Which of 8 crystals that contain beryllium has a minimum direct gap of 1.432 eV, within 0.100 eV? The minimum direct gap is calculated for one candidate at a time with LDA in VASP. The calculations start from structures that had already been relaxed with r2SCAN. The candidates and their known mean atomic masses:

```
candidate           mean atomic mass (u)
MgBeC4 (Cmmm)                      13.56
BeF2 (P3_121)                      15.67
BeHg2S3 (Imm2)                     84.40
BeSe (zinc blende)                 43.99
BeCd4Te3Se2 (Cm)                   99.94
MgBe2As2 (P-3m1)                   38.43
K4BeAsP (R3m)                      38.76
BeCdSeS (Pmm2)                     58.11
```

Earlier results for crystals that contain beryllium show that those with a higher mean atomic mass mostly have a smaller minimum direct gap. This guides the choice.

We begin with BeHg2S3. Its minimum direct gap comes out as 0.411 eV.

Since the value falls short of the target, we pick BeCdSeS, with a lower mean atomic mass of 58.11 u. Its result is 1.367 eV.

With this result, the crystal fits the target of 1.432 eV, and no further candidates are needed. The search took two runs.